**Finding the biaxial strain in the (001) plane that gives PbTiO3 (Amm2) a chosen minimum optical phonon frequency**

Using SevenNet-l3i5 in SevenNet, we determine the biaxial strain in the (001) plane at which PbTiO3 (Amm2) attains a minimum optical phonon frequency of 72.7 cm⁻¹, to within 2.0 cm⁻¹. We compute this quantity only at -0.75, 0, +0.75 and +1.5 %.

The search begins at +1.5 %, which yields 39.1 cm⁻¹. Because the first run sits at an extreme setting and its value falls short of the target, every remaining candidate lies on one side. The next run uses 0 % and yields 63.9 cm⁻¹. A straight line through the last two runs reaches the target at about -0.53 %. The nearest available setting, -0.75 %, gives 73.1 cm⁻¹. This result lies within the tolerance, and the search ends.